The pressure at which RbLiMgF4 (P4/mmm) reaches the wanted volume per atom

The aim was a volume per atom of 13.1 Å³ for RbLiMgF4 (P4/mmm), within 0.1 Å³, by adjusting the pressure. All runs were SevenNet-l3i5+D3(BJ) calculations in SevenNet. Bear in mind that the only settings available for runs are 0, 2, 4 and 8 GPa.

A first calculation at 4 GPa came out at 13.9 Å³. So far the value had come out too high. As pressure lowers the volume per atom, the sensible next step was 8 GPa, and that run gave 13.1 Å³. That falls within the tolerance, so no further runs were needed.